# The band gap across crystals that contain calcium: a search for a set value

Which of 11 crystals that contain calcium has a band gap of 2.08 eV, within 0.10 eV, is determined by calculating the band gap of one candidate at a time with vdW-DF3-opt2 in Quantum ESPRESSO 7.5.

The table below lists the mean nearest-neighbour distance of each candidate, taken from earlier calculations.

<table>
<tr><th>candidate</th><th>structure</th><th>mean nearest-neighbour distance (Å)</th></tr>
<tr><td>BaSr3CaO5</td><td>Cm</td><td>2.47</td></tr>
<tr><td>BaCaLi2Bi2</td><td>P-3m1</td><td>3.05</td></tr>
<tr><td>Ba4CaO5</td><td>I4/m</td><td>2.57</td></tr>
<tr><td>Ca2Ti2O5</td><td>P4/mmm</td><td>2.09</td></tr>
<tr><td>BaCaLi2Sb2</td><td>P-3m1</td><td>2.99</td></tr>
<tr><td>Ca3SnSe4</td><td>Pm-3m</td><td>2.96</td></tr>
<tr><td>CaMoO4</td><td>I4_1/a</td><td>1.90</td></tr>
<tr><td>CaSe</td><td>rock salt</td><td>2.94</td></tr>
<tr><td>BaCaLi2As2</td><td>P-3m1</td><td>2.81</td></tr>
<tr><td>Sr4CaO5</td><td>I4/m</td><td>2.49</td></tr>
<tr><td>Ba2Sr2CaO5</td><td>Cm</td><td>2.50</td></tr>
</table>

The selection relies on a trend seen in earlier results for crystals that contain calcium: a larger mean nearest-neighbour distance mostly accompanies a smaller band gap.

The search begins with BaCaLi2Sb2, which gives 0.30 eV. The result is too low. The next candidate therefore has a smaller mean nearest-neighbour distance: BaSr3CaO5, at 2.47 Å, which gives 2.60 eV. From the last two results, a linear estimate locates the target at a mean nearest-neighbour distance of about 2.59 Å. Ba4CaO5, at 2.57 Å, is the closest candidate left and gives 2.14 eV. The value is within the tolerance of the target, so this is the crystal that was looked for, and three runs were needed.